### Density of GeBi2Sb2Te7 (P-3m1) as a function of strain along [11-20] under uniaxial stress

At which strain along [11-20] under uniaxial stress does the density of GeBi2Sb2Te7 (P-3m1) reach 7.300 g/cm³, within 0.008 g/cm³? Calculations with LDA in CP2K 2026.2 answer this. The available settings are limited to -3, -1.5, 0, +1.5 and +3 %.

The first run, at 0 %, gives 7.260 g/cm³.

So far the value was too low. The next setting, -1.5 %, lies on the side indicated by the fact that stretching a crystal usually lowers its density. Its result was 7.302 g/cm³.

This lies within the tolerance of the target, so the search ends.